Using r2SCAN in GPAW, we calculate the density of states near the Fermi level of 8 crystals with the Heusler structure that contain tin one at a time until we find one at 0.512 states/eV per atom, within 0.010 states/eV per atom. The crystal structures were relaxed beforehand with PBEsol, a different method from the one used for these values.

The following table lists the mean atomic mass of each candidate, known before the search.

| candidate | mean atomic mass (u) |
|---|---|
| FeOs2Sn | 139 |
| FeIr2Sn | 140 |
| LiRh2Sn | 83 |
| LiPd2Sn | 85 |
| FeRu2Sn | 94 |
| MgNi2Sn | 65 |
| MnNi2Sn | 73 |
| LiAg2Sn | 85 |

Earlier results for crystals with the Heusler structure that contain tin show that those with a higher mean atomic mass mostly have a higher density of states near the Fermi level. We use this to guide the choice of candidates.

The search begins with LiPd2Sn, with a density of states near the Fermi level of 0.370 states/eV per atom. Too low. We therefore moved to a higher mean atomic mass and took FeRu2Sn, with 94 u. It yields 0.507 states/eV per atom. The result lies close enough to 0.512 states/eV per atom, which makes this crystal the one we wanted. The search ended after two runs.